Adjusting strain along [0001] under uniaxial stress to set the mean nearest-neighbour distance of AlGaIn2N4 (P3m1)

Calculations with PET-MAD-S 1.6+D3(BJ) in UPET were used to find the strain along [0001] under uniaxial stress at which the mean nearest-neighbour distance of AlGaIn2N4 (P3m1) came to 1.976 Å, to within 0.001 Å. Runs were available for -2.4, -1.2, 0, +1.2 and +2.4 %, and only for these.

A first run was made at 0 %. It gave 1.984 Å. The result up to this point was too high, and stretching a crystal usually moves its atoms apart. The search accordingly moved to -1.2 %, where the value was 1.979 Å. The straight line through the last two points crossed the target at about -1.9 %. At -2.4 %, the nearest setting, the result was 1.974 Å. The closest result was 1.974 Å, obtained with -2.4 %. No setting fell within the tolerance: the neighbouring settings -2.4 % and -1.2 % gave results on either side of 1.976 Å, and a straight line between them reached it at about -1.9 %.